I searched for the pressure at which the volume per atom of In2Cu2TeS3 (C2) comes to 23.03 Å³, with a tolerance of 0.06 Å³, running HSE06 in VASP. The only settings I can do runs at are 0, 1, 2, 3 and 4 GPa.

At 0 GPa the first calculation gives 23.65 Å³. So far the value is too high. We know that pressure lowers the volume per atom, so the next setting I tried was 2 GPa. It gave 22.86 Å³.

The target lies between the results at 0 GPa and 2 GPa, so I tried 1 GPa, which is in between. It gives 23.16 Å³. Between the neighbouring settings 1 GPa and 2 GPa, the result crosses 23.03 Å³, yet both miss the tolerance. The best I have is 1 GPa, at 23.16 Å³. If you draw a straight line between the two, it reaches 23.03 Å³ at about 1.4 GPa.

For reference, this is the full list of runs, in the order they were done.

| pressure (GPa) | volume per atom (Å³) |
|---|---|
| 0 | 23.65 |
| 2 | 22.86 |
| 1 | 23.16 |